Finding the biaxial strain in the (100) plane at which TiTaRu2 (P4/mmm) reached the in-plane stress we wanted

What we set out to find was the biaxial strain in the (100) plane that brought the in-plane stress of TiTaRu2 (P4/mmm) to -5.06 GPa within 0.70 GPa, using MACE-MPA-0 calculations in MACE 0.3.16. Only the settings -3, -1.5, +1.5 and +3 % are admissible for the calculations.

To begin with we ran at +3 %, and the result was 10.20 GPa. Since more stretching needs more tensile stress, and our value was too high, we went to +1.5 % next. It came out at 4.73 GPa. Going by a straight line through the two latest results, the target sat at roughly -1.2 %. The closest setting on offer was -1.5 %, which came out at -3.66 GPa. That step went the right way but not far enough, so we went further, to -3 %. It gave -6.91 GPa. In the end no setting worked. The target of -5.06 GPa lay between the results for -3 % and -1.5 %, which were neighbours, but neither result fell within the tolerance. The closer one was -1.5 %, with -3.66 GPa. A straight line between the two results reached the target at about -2.1 %.